The task is to find, among 15 crystals of three elements, a crystal with a volume per atom of 29.258 Å³, within 0.700 Å³. Each candidate is calculated in turn with WC in SIESTA 5.4.2. The table below gives the known mean atomic mass of each candidate.

```
candidate  structure  mean atomic mass (u)
NaAgCl2          R3m                 50.44
Zn4TeS3        P-43m                 60.66
Ag3BO3           R32                 54.63
InAlSb2          R3m                 96.33
Al3As2N         Imm2                 40.80
ScInN2           R3m                 46.95
Ti4Mo3N7        C2/m                 41.24
MnAsS           Pnma                 53.97
CaCuO2        P4/mmm                 33.91
Sr2SO           Pmma                 55.82
Hf3GeO8         Immm                 61.34
Ga4Sb3P        P-43m                 84.39
CaCN2           R-3m                 20.03
CaZnAg          C2/m                 71.11
GaAlSb2         P3m1                 85.06
```

Earlier results for crystals of three elements show that those with a higher mean atomic mass mostly have a larger volume per atom. We use this to guide the choice.

1. First up is Ga4Sb3P. Its volume per atom is 26.832 Å³.
2. Too low. We move to InAlSb2, whose mean atomic mass is higher at 96.33 u, and get 32.282 Å³.
3. A straight line through the last two results puts the target at a mean atomic mass of about 89.70 u. Of the crystals left, GaAlSb2 comes nearest, at 85.06 u, and gives 29.382 Å³.

This crystal is the one we were looking for, and the search stops here.